Which strain along [1-100] under uniaxial stress gives Ag (hcp) a density of 10.40 g/cm³, within 0.01 g/cm³, is determined here by calculations with EAM in LAMMPS. Runs could be performed at 0, +1, +2 and +3 % and at no other settings.

Starting at 0 %, the value obtained is 10.48 g/cm³.

The value so far was too high. Since stretching a crystal usually lowers its density, the next run moved to +2 %, which gave 10.40 g/cm³. That result is within the tolerance, and no further runs were needed.